This entry searches 11 films with (100) faces for one with an ionisation energy of 4.9 eV, within 0.1 eV. Candidates are calculated one by one with LAK in VASP. The crystal structures come from an earlier relaxation with r2SCAN.

Band gap for each candidate, from earlier calculations:

| candidate | crystal structure | film | band gap (eV) |
|---|---|---|---|
| YClO(100) | P4/nmm | 9.7 Å | 4.79 |
| Si5Ge(100) | Imm2 | 5.8 Å, H-capped | 2.04 |
| Ga2SeS(100) | Pmn2_1 | 9.3 Å | 1.53 |
| Cd2SeS(100) | Pmn2_1 | 8.4 Å | 2.12 |
| SiO2(100) | rutile | 8.4 Å | 5.68 |
| Al4GaSb5(100) | Imm2 | 8.7 Å | 1.11 |
| In3As2P(100) | Imm2 | 8.5 Å | 1.50 |
| Li2CN2(100) | I4/mmm | 3.7 Å | 3.81 |
| PbHBrO(100) | Pnma | 3.6 Å | 3.05 |
| InAlN2(100) | Pna2_1 | 8.6 Å | 1.40 |
| Ag3PS4(100) | Pmn2_1 | 11.3 Å | 2.40 |

For films with (100) faces, band gap and ionisation energy mostly rise together: a larger band gap, a higher ionisation energy. This guides which candidate comes next. The first candidate is In3As2P(100). Its ionisation energy is 5.3 eV. Too high. Next is a crystal with a smaller band gap, Al4GaSb5(100) at 1.11 eV. Result: 5.0 eV. This is the one that was looked for, with the target of 4.9 eV met.